ScN (rock salt): adjusting the pressure to match a given mean nearest-neighbour distance

We want the pressure that brings the mean nearest-neighbour distance of ScN (rock salt) to 2.205 Å, with a tolerance of 0.003 Å. To find it, we run calculations with PBEsol in VASP at several settings. The available settings are limited to 0, 5, 10, 15 and 20 GPa.

Our first try is at 0 GPa, and it comes out at 2.236 Å. With the result too high, we use a piece of physics: pressure usually brings the atoms closer together. That puts the next setting at 5 GPa, and the calculation gives 2.220 Å. The last two runs define a straight line that meets the target at around 9.7 GPa. At 10 GPa, the closest setting, we get 2.204 Å. That is within the tolerance of the target, so no further runs are needed.